Among 13 films with (11-20) faces, which one has a surface energy of 0.189 J/m², within 0.040 J/m²? I find out with PBEsol calculations in GPAW, one crystal at a time. For each candidate, the mean nearest-neighbour distance is known from earlier work, and I collect the values in the following table.

| candidate | crystal structure | film | mean nearest-neighbour distance (Å) |
|---|---|---|---|
| YCuTe2(11-20) | P3m1 | 4.3 Å | 2.6216 |
| Ga2CS(11-20) | R3m | 10.5 Å | 2.0636 |
| Al2BAs3(11-20) | P3m1 | 5.7 Å | 2.2118 |
| ZrTaC2(11-20) | R-3m | 8.0 Å | 2.1652 |
| Cu2AsCl(11-20) | P3m1 | 5.0 Å | 2.3002 |
| MnCdTe2(11-20) | P-3m1 | 4.1 Å | 2.8251 |
| CdTe(11-20) | wurtzite | 6.9 Å | 2.7538 |
| NaS(11-20) | P6_3/mmc | 11.2 Å | 2.4656 |
| GeSnTeS(11-20) | R3m | 8.3 Å | 2.5758 |
| ZnCdO2(11-20) | R3m | 8.4 Å | 1.9678 |
| Al2Cu(11-20) | CdI2 type | 4.3 Å | 2.5190 |
| Sn2TeS(11-20) | R-3m | 8.5 Å | 2.7190 |
| Li2AlGa2As(11-20) | P3m1 | 8.5 Å | 2.6218 |

Among films with (11-20) faces, earlier results show that a larger mean nearest-neighbour distance mostly comes with a lower surface energy. So I use the mean nearest-neighbour distance to decide which candidate to try.

I begin the search with CdTe(11-20) and obtain 0.261 J/m². The result is above the target. I therefore choose MnCdTe2(11-20), with a larger mean nearest-neighbour distance of 2.8251 Å, and get 0.165 J/m². So this crystal is the one I wanted, and I stop here.